The task is to find which of 15 films with (11-20) faces that contain selenium has an electron affinity of 3.928 eV, to within 0.040 eV. We work through the candidates one by one. The calculations use LDA in GPAW 26.7.0. The crystal structures were relaxed with PBEsol before these calculations.

We already have the band gap for each candidate from earlier calculations. Here they are.

```
candidate          crystal structure   film  band gap (eV)
Pb2SeS(11-20)                   R-3m  8.5 Å          1.063
MgZn3Se2S2(11-20)               P3m1  9.8 Å          2.126
CdHgSeS(11-20)                   R3m  6.4 Å          1.038
Hg3Te2Se(11-20)                 P3m1  9.1 Å          0.563
ZnCdSe2(11-20)                  P3m1  6.2 Å          1.877
NaInSe2(11-20)                  R-3m  4.0 Å          2.198
Cd3TeSe2(11-20)                 P3m1  8.8 Å          1.197
Zn3SeS2(11-20)                  P3m1  7.7 Å          2.144
Cd2HgTe2Se(11-20)               P3m1  4.5 Å          1.608
TlBiTeSe(11-20)                  R3m  8.7 Å          0.743
Pb2TeSe(11-20)                  R-3m  4.4 Å          1.250
Zn2SeS(11-20)                    R3m  7.8 Å          2.058
Zn2TeSe(11-20)                  P3m1  8.3 Å          1.899
MgZnSe2(11-20)                  P3m1  4.1 Å          2.985
SnPbTeSe(11-20)                  R3m  8.8 Å          0.685
```

For films with (11-20) faces that contain selenium, earlier results show that the band gap and the electron affinity mostly move in opposite ways. So a larger band gap points to a smaller electron affinity. I chose candidates with this in mind. Our first candidate is Hg3Te2Se(11-20), with a calculated electron affinity of 4.666 eV. The value is too high, so the next crystal needs a larger band gap. We try Zn2TeSe(11-20) (1.899 eV) and get 3.822 eV. From the last two results, a straight line suggests a band gap near 1.731 eV. We take Cd2HgTe2Se(11-20), whose band gap is 1.608 eV. The result is 3.935 eV. The value is close enough to 3.928 eV. This crystal is the answer.